**Tuning the density of SrCu2O2 (I4_1/amd) by biaxial strain in the (110) plane**

The aim was to find the biaxial strain in the (110) plane at which the density of SrCu2O2 (I4_1/amd) reached 5.375 g/cm³, within 0.007 g/cm³. This was done with PBE calculations in VASP 6.6.1. The calculations were restricted to the settings -2, -1, 0, +1 and +2 %, and no other values were accessible.

Starting at 0 %, the first result was 5.391 g/cm³. Because stretching a crystal usually lowers its density, and the value obtained so far was too high, the appropriate next setting was +2 %. It gave 5.314 g/cm³. The runs at 0 % and +2 % lay on either side of the target, so +1 % was tried next. The result was 5.354 g/cm³. The target of 5.375 g/cm³ lay between the results for 0 % and +1 %, which were neighbouring settings, but neither result was within the tolerance. The closer of the two was 0 %, with 5.391 g/cm³. A straight line between the two results reached the target at about +0.4 %.

The table below collects every run from this section, in the order in which they were performed.

| strain (%) | density (g/cm³) |
|---|---|
| 0 | 5.391 |
| 2 | 5.314 |
| 1 | 5.354 |